Which of 8 crystals that contain oxygen has an elastic constant C11 of 63.1 GPa within 5.0 GPa? The elastic constant C11 is calculated with SevenNet-l3i5 in SevenNet 0.13.0, one candidate at a time. The volume per atom of each candidate, known from earlier calculations, is listed below.

```
candidate,structure,volume per atom (Å³)
Y6O,P-31m,26.9
Sr2ZrSnO6,P4/mmm,14.4
NaLiBi2O6,R3,14.1
CaRuTeO2,P4/mmm,18.3
NaLaTa2O6,P4/mmm,13.2
TiPbSeO2,P4mm,18.3
Nd2Ti2SeO5,P4/mmm,14.5
ZnGa4CdO8,F-43m,11.4
```

Previous results for crystals that contain oxygen link a larger volume per atom mostly to a lower elastic constant C11, and the choice is based on this. For the first candidate, Nd2Ti2SeO5, the elastic constant C11 is 274.7 GPa. Being too high, the result calls for a larger volume per atom. Y6O, with 26.9 Å³, gives 60.0 GPa. This result is within tolerance of the target, so this is the crystal sought.